Among 9 crystals that contain lithium, we search for one with a band gap of 3.06 eV, within 0.20 eV, calculating each candidate in turn with HSE06 in VASP. Before these calculations, PBEsol relaxes the crystal structures.

The search can draw on the mean atomic mass, known for all candidates and listed below.

```
candidate         structure  mean atomic mass (u)
LiAgTe         half-Heusler                 80.80
Na3LiCl4              Pm-3m                 27.21
LiTaO3                 Cmcm                 47.18
LiAlS2                 P3m1                 24.51
LiInSn2O6              Pmm2                 45.52
Li2AlGaTe2Se2            P1                 65.47
NaLiHgTe2             P-4m2                 97.14
Li2AgN               P4/mmm                 33.94
LiSbTe2             P-42_1m                 95.97
```

For crystals that contain lithium, earlier results link the two properties in opposite directions: where the mean atomic mass is higher, the band gap is mostly smaller. That pattern steers the search.

1. LiTaO3 goes first, with a band gap of 5.26 eV.
2. Since the value lies above the target, we choose LiAgTe for its higher mean atomic mass, 80.80 u. Its result is 1.64 eV.
3. A linear estimate from the last two results points to a mean atomic mass near 67.61 u. The closest candidate left is Li2AlGaTe2Se2, at 65.47 u, which yields 2.99 eV.

This is the crystal the search is after, found after three runs.